To find the biaxial strain in the (001) plane at which Sr3Hf2O7 (I4/mmm) attains a density of 7.05 g/cm³, within 0.02 g/cm³, we performed a series of MACE-MPA-0+D3(BJ) calculations with MACE. Since runs are possible only at -1.6, -0.8, 0, +0.8 and +1.6 %, the answer is restricted to these values.

At +0.8 %, the initial run gives 6.81 g/cm³. It is known that stretching a crystal usually lowers its density. As the current result was too low, this pointed to -0.8 % as the next setting, and the run there gave 6.97 g/cm³.

A straight line through the last two results reaches the target at about -1.60 %. The nearest available setting is -1.6 %, which gives 7.05 g/cm³. This value lies within the tolerance, so the search was complete after three runs.